Matching a wanted defect formation energy within a set of point defects in crystals that contain nickel

Here we have 11 point defects in crystals that contain nickel. We want one whose defect formation energy is 0.733 eV, give or take 0.050 eV. The runs use PBEsol in Quantum ESPRESSO, one candidate at a time.

The maximum shift of a host atom of every candidate is known from earlier calculations. Here they are.

| candidate | crystal structure | defect | max. shift of a host atom (Å) |
|---|---|---|---|
| FeNi2Pd | P4/mmm | Ni-on-Fe antisite, cell of 32 atoms | 0.009 |
| MnFeCo3Ni3 | R-3m | Fe-on-Mn antisite, cell of 32 atoms | 0.017 |
| FeNi | R-3m | Ni-on-Fe antisite, cell of 32 atoms | 0.010 |
| Co3NiSi8 | Cmmm | Ni-on-Co antisite (site 2 of 2), cell of 24 atoms | 0.026 |
| Ti2Ni | antifluorite | Ti vacancy, cell of 23 atoms | 0.188 |
| LaMgNi4 | F-43m | Mg vacancy, cell of 23 atoms | 0.334 |
| NiS2 | Pa-3 | Ni vacancy, cell of 23 atoms | 0.055 |
| CoNi3Si8 | Pm-3m | Ni interstitial, cell of 25 atoms | 0.060 |
| ZrZnNi4 | F-43m | Zn-on-Ni antisite, cell of 24 atoms | 0.067 |
| TiAlNi2 | Heusler | Al-on-Ni antisite, cell of 32 atoms | 0.083 |
| CoNi | R-3m | Co-on-Ni antisite, cell of 32 atoms | 0.005 |

We choose the next candidate with a rule from earlier results. For point defects in crystals that contain nickel, the defect formation energy is mostly higher when the maximum shift of a host atom is larger.

The search begins with the Al-on-Ni antisite in TiAlNi2, which gives 0.910 eV.

The value is above the target. Next comes the Ni interstitial in CoNi3Si8, whose maximum shift of a host atom is smaller at 0.060 Å. The result is 0.753 eV.

With this crystal the search is complete.